Sought: the pressure that brings the change in volume per atom of Li2Se (antifluorite) to −4.8 %, within 0.5 %. Each run uses PBEsol in VASP. The available settings are 2, 4, 6 and 8 GPa. No other setting can be run.

First, 6 GPa: the run gives −12.3 %. That is too low, and one run does not show which way to go, so a second run follows at 4 GPa. It gives −9.0 %.

A linear estimate puts the target at roughly 1.5 GPa, so the next run is at 2 GPa, the closest setting. It gives −5.0 %. Since the result is within the tolerance, the search ends.